Among 16 crystals that contain carbon, we looked for a Debye temperature of 446.8 K to within 20.0 K, calculating one candidate at a time with PET-MAD-S 1.6 in UPET 0.3.1. The table below lists the volume per atom of each candidate, taken from earlier calculations.

```
candidate,volume per atom (Å³)
Si9C (R3m),18.1
Ge2Sn3C (Cm),24.0
TiSi4C5 (I-4m2),10.9
Ta2Nb3C5 (R-3m),11.3
Hf2TiNbC4 (C2/m),11.5
ZrNb2CN2 (I4/mmm),11.5
MgSnTeC (R3m),24.7
Ta6CN2 (P312),13.5
Ti4TaW3C4 (Cm),12.7
ZrHf4C5 (Immm),12.6
ZrHf3SiCN2 (P1),14.1
Ta2W2C3N (Fmm2),10.8
Si8Ge7C (C2),19.5
Ta4VCN4 (Cm),10.5
Zr3CN2 (I4/mmm),12.5
TiWSiC (R3m),12.9
```

For crystals that contain carbon, earlier results indicated that the Debye temperature is mostly lower where the volume per atom is larger. The choice was guided by this.

A first calculation for ZrHf4C5 gave 547.2 K. Too high. The next candidate, ZrHf3SiCN2, had a larger volume per atom of 14.1 Å³ and came out at 428.4 K. The result was within the tolerance, and the search ended with this crystal.